Searching among crystals that contain tin for a wanted minimum direct gap

In this part I wanted to find out which of 17 crystals that contain tin has a minimum direct gap of 6.14 eV, within 0.20 eV. I calculated the minimum direct gap for one candidate at a time with HSE06@PBE in GPAW. For the geometry of each crystal I used structures relaxed earlier with PBEsol. Since the mean atomic mass was already available for all candidates, I collected it in this table.

| candidate | structure | mean atomic mass (u) |
|---|---|---|
| ZrSnPb2O6 | R3m | 72.03 |
| SnSiO4 | P2_1/c | 35.13 |
| KLiSnN2 | P-4m2 | 38.55 |
| Mg4HfSi2SnN8 | P1 | 35.17 |
| SnO2 | C2 | 50.24 |
| MgCdGeSnO6 | R3 | 42.40 |
| CaSnB2O6 | R-3 | 27.64 |
| Zn4SiSnO8 | C2/m | 38.31 |
| SiSn | P-6m2 | 73.40 |
| SiSn2PbO8 | I-4m2 | 50.06 |
| Zr2HfSnSe8 | I-4 | 92.62 |
| MgSnPbBr6 | P312 | 92.18 |
| Hf2SiSnO8 | Imm2 | 52.65 |
| ZnSnBi2O6 | R3 | 69.80 |
| ZrSnC2 | P-4m2 | 58.49 |
| HfSiSn2O8 | I-4 | 47.67 |
| Si3SnO8 | Cmmm | 27.58 |

Earlier results for crystals that contain tin show that those with a higher mean atomic mass mostly have a smaller minimum direct gap. I used this to guide my choice.

The search started with Zr2HfSnSe8, whose minimum direct gap turned out to be 1.59 eV. This was too low, so I chose a crystal with a lower mean atomic mass next: CaSnB2O6, whose mean atomic mass is 27.64 u. It gave 6.14 eV. I reached the target with CaSnB2O6 at 6.14 eV, after two runs.